For TaWAs2Cl2 (P-6m2), the pressure giving a change in volume per atom of -10.49 % within 0.30 % is located with optB88-vdW calculations in CP2K. Runs are restricted to 2, 4, 6 and 8 GPa, and no other settings can be used.

The first run, at 2 GPa, gives -3.70 %. With the end of the range already tried and found too high, the remaining settings all lay on one side. Of these, 6 GPa was chosen next. It gave -8.56 %.

A linear estimate from the last two runs puts the target near 7.6 GPa. At 8 GPa, the closest setting available, -10.42 % is obtained. This result lies within the tolerance of the target value, so no further runs were made.